I searched 11 bismuth-doped crystals for a change in volume per atom of 2.345 %, with a tolerance of 0.100 %, calculating one candidate at a time with PET-OMat-S in UPET 0.3.1.

From earlier calculations I already had the distance to the site's neighbours of each candidate:

\begin{tabular}{lrrr}
\hline
candidate & crystal structure & defect & mean distance to neighbours (Å) \\
\hline
Mg4TeS3 & Pm & Bi-doped, cell of 32 atoms & 2.85 \\
HgWTeO6 & P-42\_1m & Bi-doped, cell of 36 atoms & 2.32 \\
Ge2SnO6 & C2/c & Bi-doped, cell of 36 atoms & 2.29 \\
Si3Ge7 & R3m & Bi-doped, cell of 30 atoms & 2.74 \\
SnSiO4 & Cmmm & Bi-doped, cell of 24 atoms & 2.20 \\
ZrO2 & rutile & Bi-doped, cell of 24 atoms & 2.25 \\
NbN & WC type & Bi-doped, cell of 36 atoms & 2.44 \\
Hf3N4 & Fd-3m & Bi-doped, cell of 28 atoms & 2.24 \\
MgZnCd3Te5 & R3m & Bi-doped, cell of 30 atoms & 2.83 \\
MgSnSb2 & R3m & Bi-doped, cell of 28 atoms & 3.05 \\
La3SnO3 & C2/m & Bi-doped, cell of 28 atoms & 3.87 \\
\hline
\end{tabular}

Among bismuth-doped crystals, a larger distance to the site's neighbours has mostly gone with a smaller change in volume per atom in earlier results. I relied on that when picking candidates.

The first candidate is Bi-doped MgSnSb2, and its change in volume per atom comes out as 0.708 %. To bring the value up, Bi-doped NbN is chosen for its smaller distance to the site's neighbours (2.44 Å). Result: 2.413 %. So this crystal is the answer, after two runs.